Which of 11 point defects in crystals that contain tin has a substitution energy of −1.0 eV, to within 0.1 eV? Calculations with SevenNet-l3i5 in SevenNet, one candidate at a time, answer this.

We already have the changes in volume per atom of all the candidates from earlier work:

| candidate | crystal structure | defect | change in volume (%) |
|---|---|---|---|
| Si4GeSnC4 | Cm | Al-doped, cell of 30 atoms | 0.61 |
| La5Sn3O | I4/mcm | Cl-doped, cell of 36 atoms | 0.95 |
| Si5SnC6 | P3m1 | In-doped, cell of 48 atoms | −0.09 |
| SiGe2Sn | I-42d | As-doped, cell of 32 atoms | 0.40 |
| GeSn2C | Cm | Al-doped, cell of 36 atoms | −1.69 |
| Ni2AuSn | P4/mmm | In-doped, cell of 32 atoms | −0.08 |
| Ba2SnO4 | I4/mmm | Pb-doped, cell of 35 atoms | 1.53 |
| Ti2SnC | P6_3/mmc | Nb-doped, +1.6% biaxial strain in the (0001) plane, cell of 32 atoms | 0.22 |
| Si3SnC4 | P3m1 | N-doped, cell of 32 atoms | −0.47 |
| Ba2SrSn3O9 | P-3m1 | Cl-doped, cell of 30 atoms | 5.03 |
| Sn2SeS3 | Ima2 | Al-doped, cell of 24 atoms | −2.53 |

Earlier results for point defects in crystals that contain tin show that those with a larger change in volume per atom mostly have a higher substitution energy, which guides the choice.

The first candidate is Nb-doped Ti2SnC, and its substitution energy comes out as 0.5 eV. The result is too high. Choosing a smaller change in volume per atom, we take Al-doped GeSn2C, whose change in volume per atom is −1.69 %, and get −0.7 eV. From a straight line through the last two results, the change in volume per atom we want is about −2.17 %. The nearest remaining candidate is Al-doped Sn2SeS3 (−2.53 %), giving −1.0 eV. This is the crystal in question, found after three runs.